**Searching crystals of space group P-42m for a given mean nearest-neighbour distance**

To find which of 12 crystals of space group P-42m reaches a mean nearest-neighbour distance of 1.888 Å (within 0.030 Å), I ran PBEsol in VASP on one candidate after another.

Here are the candidates with their known mean atomic mass:

| candidate | mean atomic mass (u) |
|---|---|
| Li2AuAsSe4 | 75.21 |
| Li2AuAsTe4 | 99.52 |
| B4SbAs2P | 43.23 |
| Cu2AuAsS4 | 65.90 |
| Co8PN | 51.64 |
| Co8SiN | 51.36 |
| CaAl2Te4 | 86.35 |
| ZnGa6SiN8 | 38.99 |
| Al4Sb2AsP | 57.17 |
| Li2AuAsS4 | 51.75 |
| Al4SbAsP2 | 45.82 |
| Al2CdTe4 | 96.68 |

Earlier results for crystals of space group P-42m suggest that the mean nearest-neighbour distance is mostly larger when the mean atomic mass is higher. That guided my choice. The first run, on Al2CdTe4, gives 2.671 Å. With the value too high, the next candidate is B4SbAs2P, with a lower mean atomic mass (43.23 u). It yields 2.048 Å. This is too high, so a crystal with a lower mean atomic mass is next: ZnGa6SiN8, with 38.99 u. It gives 1.870 Å. This is the one, and the search ends here.